### Al2GaN3 (P-3m1): finding the right biaxial strain in the (10-10) plane for a target band gap

Task: tune the biaxial strain in the (10-10) plane until Al2GaN3 (P-3m1) has a band gap of 1.9 eV, within 0.1 eV. All runs are LDA in CP2K. The available settings are limited to 0, +1.2, +2.4 and +3.6 %, and the answer must be sought among these.

First run at +1.2 %: 2.5 eV. Above target. A second run at +2.4 % should show the direction. It gives 2.2 eV.

Drawing a straight line through the last two points puts the target near +3.6 %. So next is +3.6 %: 1.9 eV. Good enough. At +3.6 % the result is 1.9 eV, so we stop here after three runs.

All runs so far, in the order we ran them:

<table>
<tr><th>strain (%)</th><th>band gap (eV)</th></tr>
<tr><td>1.2</td><td>2.5</td></tr>
<tr><td>2.4</td><td>2.2</td></tr>
<tr><td>3.6</td><td>1.9</td></tr>
</table>